Calculations with PBE0@PBE in GPAW seek the biaxial strain in the (0001) plane at which the minimum direct gap of Li2TaNbO6 (R-3) equals 5.48 eV, within 0.01 eV. Before the calculations, all structures were relaxed with PBEsol. Calculations are available only at -2, -1, 0, +1 and +2 %.

At −1 %, the first result is 5.64 eV. This exceeds the target. A second run is needed to find the direction. At 0 %, the value is 5.59 eV. The last two runs define a straight line. It meets the target at about +2.2 %. The next run is at +2 %, the nearest setting. The result is 5.48 eV. This is within the tolerance, and the search ended.